# Crystals that contain cadmium: selection by formation energy

This section searches 15 crystals that contain cadmium for one with a formation energy of -1.5104 eV/atom to within 0.0600 eV/atom, calculating the formation energy of each candidate in turn with LDA in VASP 6.6.1.

Known mean atomic mass of the candidates:

```json
[
  {"candidate": "Cd4Te3S", "structure": "Pmm2", "mean atomic mass (u)": 108},
  {"candidate": "Cd4TeO7", "structure": "F-43m", "mean atomic mass (u)": 57},
  {"candidate": "MgCdNi4O8", "structure": "F-43m", "mean atomic mass (u)": 36},
  {"candidate": "Cd2TeSe", "structure": "P-4m2", "mean atomic mass (u)": 108},
  {"candidate": "ZnCdPF", "structure": "P-6m2", "mean atomic mass (u)": 57},
  {"candidate": "Ga2CdAs2", "structure": "Cmmm", "mean atomic mass (u)": 80},
  {"candidate": "CdAuSb", "structure": "P4/nmm", "mean atomic mass (u)": 144},
  {"candidate": "CdCuO2", "structure": "P4/mmm", "mean atomic mass (u)": 52},
  {"candidate": "Zn3Cd2Se2S3", "structure": "R3m", "mean atomic mass (u)": 68},
  {"candidate": "MgSc4Al2Cd", "structure": "R-3m", "mean atomic mass (u)": 46},
  {"candidate": "NaCdP", "structure": "P6_3mc", "mean atomic mass (u)": 55},
  {"candidate": "Mn3Cd2Fe3", "structure": "P-6m2", "mean atomic mass (u)": 70},
  {"candidate": "NaCd4P3", "structure": "R-3m", "mean atomic mass (u)": 71},
  {"candidate": "ZnCd3Te4", "structure": "Cm", "mean atomic mass (u)": 114},
  {"candidate": "V2CdHgO7", "structure": "C2", "mean atomic mass (u)": 48}
]
```

Among crystals that contain cadmium, a higher mean atomic mass mostly goes with a higher formation energy, according to earlier results. The choice of the next candidate follows this trend.

Starting with V2CdHgO7 gives -2.0543 eV/atom.

Below target, so the next choice is NaCd4P3, with a higher mean atomic mass of 71 u. It yields -0.1368 eV/atom.

A straight line through the previous two results gives a mean atomic mass of about 55 u for the target. Next is NaCdP (55 u), the nearest remaining, with -0.2509 eV/atom.

This is too high, so a crystal with a lower mean atomic mass is next: CdCuO2, with a mean atomic mass of 52 u. It gives -0.9576 eV/atom.

The closest result was that of V2CdHgO7, -2.0543 eV/atom. By the computed values and the search rule, the wanted mean atomic mass lies between 48 u and 52 u. The list of untried candidates contains none in this range, and the search ends here without a match.